# Volume per atom of SrCdF4 (R-3m) as a function of pressure

The pressure is sought at which the volume per atom of SrCdF4 (R-3m) comes to 14.047 Å³, to within 0.090 Å³. Runs use MACE-MPA-0 with MACE 0.3.16. The answer is limited to the computed settings, which are 0, 4, 8 and 12 GPa.

First run: 0 GPa, giving 15.349 Å³. The last result is too high. As pressure lowers the volume per atom, the next candidate is 4 GPa, whose run gives 14.645 Å³. Drawing a straight line through the last two runs puts the target near 7.4 GPa. The closest available setting is 8 GPa, which gives 14.082 Å³. The result lies within the tolerance, and the search stops here.